### Finding a wanted density of states near the Fermi level among crystals that contain tantalum

Which of 10 crystals that contain tantalum has a density of states near the Fermi level of 0.596 states/eV per atom, within 0.030 states/eV per atom? To answer this, the density of states near the Fermi level is computed with r2SCAN, using VASP, for one candidate at a time. The following table summarizes the mean nearest-neighbour distance of the candidates, as obtained in earlier calculations.

| candidate | mean nearest-neighbour distance (Å) |
|---|---|
| TiTa2VSi4 (Pmm2) | 2.583 |
| TaMo (R-3m) | 2.758 |
| Ta2MoSi6 (I4/mmm) | 2.634 |
| TaGaO2 (R-3m) | 2.148 |
| TaNbAs2 (R-3m) | 2.621 |
| HfTiTaO6 (Imm2) | 2.109 |
| Ti3TaW4 (Cmmm) | 2.729 |
| KLaTa2O6 (Fm-3m) | 2.179 |
| TaAg3 (Cu3Au type) | 2.922 |
| Ta5Mo3 (P4/mmm) | 2.769 |

Among crystals that contain tantalum, a larger mean nearest-neighbour distance has mostly gone with a higher density of states near the Fermi level in earlier results, and the search makes use of this. The search begins with TiTa2VSi4, and the calculation gives 0.398 states/eV per atom. Because the last result is too low, the search moves to a crystal with a larger mean nearest-neighbour distance, namely Ti3TaW4 (2.729 Å). The result is 1.078 states/eV per atom. From the last two results, a linear estimate puts the target at a mean nearest-neighbour distance of about 2.626 Å. The best match among the remaining candidates is TaNbAs2, with 2.621 Å. It gives 0.840 states/eV per atom. The search ended without a match. Judging from the results so far and the rule that guided the search, the sought crystal should have a mean nearest-neighbour distance between 2.583 Å and 2.621 Å, but none of the untried candidates falls in that range. The closest result, 0.398 states/eV per atom, belonged to TiTa2VSi4.